**Locating the biaxial strain in the (10-10) plane at which AlN (wurtzite) reaches a target minimum direct gap**

Search over biaxial strain in the (10-10) plane for AlN (wurtzite). Goal: minimum direct gap 4.207 eV ± 0.010 eV. Each run uses PBEsol in SIESTA. The available settings are limited to -2.4, -1.6, -0.8 and 0 %.

First run, at 0 %: 4.171 eV. The first run used the setting at one end of the range, and its value came out too low. That leaves only the settings on one side, so −0.8 % is tried next. It gives 4.232 eV. Settings −0.8 % and 0 % are neighbours, and the target 4.207 eV falls between their results. Both lie outside the tolerance, so no setting is accepted. −0.8 % comes closest, with 4.232 eV. By linear interpolation the target corresponds to roughly −0.47 %.